Screening crystals with the antifluorite structure by Young's modulus

From 9 crystals with the antifluorite structure, find one with a Young's modulus of 93.0 GPa, to within 6.0 GPa. Candidates are calculated singly with PET-OMAD-S in UPET.

The volume per atom of each candidate is known from earlier calculations:

| candidate | volume per atom (Å³) |
|---|---|
| Rb2S | 37.6 |
| Li2S | 15.0 |
| Cd2Si | 21.5 |
| Mg2Si | 21.1 |
| Ru2P | 13.7 |
| Li2O | 8.0 |
| Na2S | 23.0 |
| Ir2P | 14.1 |
| K2S | 32.9 |

To choose the next candidate, use the trend seen earlier for crystals with the antifluorite structure: those with a larger volume per atom mostly have a lower Young's modulus.

For Ru2P, the first candidate, the calculation gives 172.3 GPa.

The result lies above the target, so Na2S, whose volume per atom is larger at 23.0 Å³, is tried. It gives 40.3 GPa.

The straight line through the last two points meets the target at a volume per atom near 19.3 Å³. The candidate closest to this is Mg2Si (21.1 Å³): 97.2 GPa.

Here the crystal meets the target of 93.0 GPa, and no further candidates need checking.